### Searching crystals of four elements for a given effective hole mass

We seek, among 8 crystals of four elements, a crystal whose effective hole mass is 2.884 mₑ, to within 0.040 mₑ. Candidates are calculated one after another with PBE in VASP. The band gap of each candidate has been calculated before. The table that follows reports these results.

| candidate | band gap (eV) |
|---|---|
| La2Y2N3F3 (Pm) | 1.97 |
| Sc4InB2N7 (Cm) | 0.88 |
| SiGeSn2O8 (R3m) | 2.22 |
| Cs2GeSnI6 (P4/m) | 0.50 |
| YGaPbO4 (I4mm) | 1.59 |
| Mg2Zn2Te3Se (R3m) | 1.22 |
| Al2Ga3InP6 (P3m1) | 1.12 |
| Al3BP2N2 (Pm) | 0.61 |

The choice is guided by a trend seen in earlier results for crystals of four elements. In these, the effective hole mass is mostly larger where the band gap is larger.

For Mg2Zn2Te3Se, the first candidate, the calculation yields 0.277 mₑ.

Since the value is too low, the next candidate should have a larger band gap. For SiGeSn2O8 (2.22 eV), the result is 2.908 mₑ.

This value is close enough to the target of 2.884 mₑ. The search among the crystals ends here.